There are 12 candidates, all crystals that contain aluminium. The goal is a Young's modulus of 81.7 GPa, with a tolerance of 10.0 GPa. Calculations use vdW-DF-cx in SIESTA, one crystal at a time.

Earlier calculations supply the formation energy for each candidate. The table below gives them.

```
candidate      structure  formation energy (eV/atom)
Al3CuP2Te2         P-4m2                       -0.39
BaAlSiH             P3m1                       -0.58
AlCdSbSe             R3m                       -0.38
AlHgSbSe             R3m                       -0.28
LiMgAl      half-Heusler                        0.24
CaAl2             P6/mmm                       -0.32
Sc2AlGaN4         P4/mmm                       -1.57
LiTiAlPd           F-43m                       -0.55
LiHfAlPd           F-43m                       -0.57
Sc2AlInN4         P4/mmm                       -1.48
Al2PN                R3m                       -0.78
Al3SbAs2            P3m1                       -0.35
```

The choice is guided by earlier results for crystals that contain aluminium. There, a higher formation energy usually means a lower Young's modulus.

1. The opening candidate, Al2PN, yields 125.0 GPa.
2. The result is too high. Next is BaAlSiH, with a higher formation energy (-0.58 eV/atom). It gives 96.8 GPa.
3. A straight line through the last two results points to a formation energy of roughly -0.47 eV/atom. Among those left, Al3CuP2Te2 is nearest with -0.39 eV/atom. Its result is 79.8 GPa.

Al3CuP2Te2 meets the target with 79.8 GPa. The search took three runs.